## A target band gap among crystals that contain antimony

Target: a band gap of 3.03 eV, with a tolerance of 0.09 eV, from a pool of 11 crystals that contain antimony. We calculate candidates one by one with PBE0 in VASP 6.6.1. Structure relaxation was done first, with PBEsol, and the values here build on those structures. We already have the mean atomic mass of each candidate, shown below.

```
candidate,structure,mean atomic mass (u)
Ga5Sb2As3,Cm,82
K2Na3CuSb2,R3m,57
AlGaIn2Sb4,R3m,102
Al3SbAs2,Imm2,59
In3SbAs2,P3m1,103
Li2BiSbO6,R3,44
VSbO5,Pm,36
In6SbAs4P,P3m1,95
GaIn2Sb3,I-4m2,111
Al2GaSb3,I-4m2,81
TaSbO5,Pm,55
```

Among crystals that contain antimony, a higher mean atomic mass has mostly gone with a smaller band gap in earlier results. That guides which candidate we try.

The first candidate is Al3SbAs2, and its band gap comes out as 2.47 eV. Since that is too low, we choose Li2BiSbO6, with a lower mean atomic mass of 44 u, and obtain 3.04 eV. That matches the target 3.03 eV within the tolerance, so this is the crystal we wanted.